To see where the density of Ti5Al2C3 (R-3m) comes to 4.17 g/cm³ within 0.01 g/cm³, I varied the biaxial strain in the (10-10) plane and calculated each case with PBEsol in the unnamed code. Of all the settings, only -1, -0.5, 0, +0.5 and +1 % are open to me for runs.

I started at 0 % and got 4.24 g/cm³. The value so far was too high. Since stretching a crystal usually lowers its density, I knew which side to go to, and the next run at +0.5 % gave 4.20 g/cm³. Following a straight line through the last two results, I expected the target near +0.88 %. So I tried +1 %, the nearest setting, and got 4.17 g/cm³. This is close enough to 4.17 g/cm³, and the search ended with that run.